The goal here is to find, among 14 crystals that contain sulfur, one with a mean nearest-neighbour distance of 2.097 Å, within 0.020 Å. Candidates were calculated one after another with MACE-MPA-0+D3(BJ) in MACE.

We already know the mean atomic mass for all candidates, as shown below.

```
candidate   structure  mean atomic mass (u)
AlGaS3         Pmn2_1                  38.6
PS2              C2/m                  31.7
ZnHgSeS          P3m1                  94.3
In2Cu2TeS3         C2                  72.6
Zn3Cd2HgS6         Pm                  67.8
BaCSIN         P2_1/m                  64.5
Ge4SeS7          P3m1                  49.5
Bi4Te3S3         P2/m                 131.5
ZrHf2TiS8        P2/m                  62.7
Zn2TeS          P-4m2                  72.6
W2Se3S             Cm                 106.1
Zn2Pb3SeS4        R3m                  96.0
In2Se2S          P3m1                  83.9
NaAg2PS4          I-4                  49.7
```

Among crystals that contain sulfur, a higher mean atomic mass has mostly gone with a larger mean nearest-neighbour distance in earlier results, and the search uses this.

A first calculation for Zn3Cd2HgS6 yields a mean nearest-neighbour distance of 2.393 Å.

Since the value is too high, the next candidate should have a lower mean atomic mass. That is AlGaS3, at 38.6 u, and it yields 2.227 Å.

Above the target, so the search turns to a lower mean atomic mass. For PS2, with a mean atomic mass of 31.7 u, the result is 2.100 Å.

That matches the target of 2.097 Å, and the search ends with this crystal.